Finding the share of S replaced by Te at which AlAgS2 (P3m1) reaches a given gap between filled and empty levels

AlAgS2 (P3m1): which share of S replaced by Te gives a gap between filled and empty levels of 1.103 eV, to within 0.040 eV? Calculations with PBEsol in the unnamed plane-wave code should answer this. Only 0, 2.78, 5.56 and 12.5 % can be run, and nothing else is available.

Starting at 5.56 % gives 1.364 eV. Too high so far, and one run does not show which way to move. Second run at 2.78 %: 1.444 eV. The last two runs, joined by a straight line, meet the target at roughly 14.6 %. Using 12.5 %, the nearest available, gives 1.079 eV. That meets the target of 1.103 eV within tolerance. No further runs needed.